Tuning the uniaxial stress of SnPbO2 (P4mm) by strain along [001] under uniaxial stress

Target: a uniaxial stress of 0.285 GPa ± 0.060 GPa for SnPbO2 (P4mm). Parameter varied: strain along [001] under uniaxial stress. Method: PBE+D3(BJ), VASP 6.6.1. Only the settings -2, -1, +1 and +2 % are available for the calculations.

Run 1, at +2 %, gives 0.547 GPa. The current result is too high. It is known that more stretching needs more tensile stress, so the search moves to -1 %, where the value is -0.303 GPa. A straight line through the last two runs reaches the target at about +1.1 %. The nearest available setting is +1 %, which gives 0.283 GPa. The value is within the tolerance, which ends the search after three runs.